At which pressure does the density of Sn (I4_1/amd) reach 7.591 g/cm³, within 0.020 g/cm³? This section answers the question with PBEsol calculations in VASP. Calculations are available only at 0, 1, 2 and 3 GPa.

The initial run is made at 1 GPa and gives 7.461 g/cm³. So far the value is too low. It is known that pressure raises the density. The next run accordingly used 3 GPa and obtained 7.692 g/cm³.

From a linear estimate through the last two points, the target lies at about 2.1 GPa. The next run therefore uses 2 GPa and gives 7.580 g/cm³. This lies within the tolerance, and the search ends after three runs.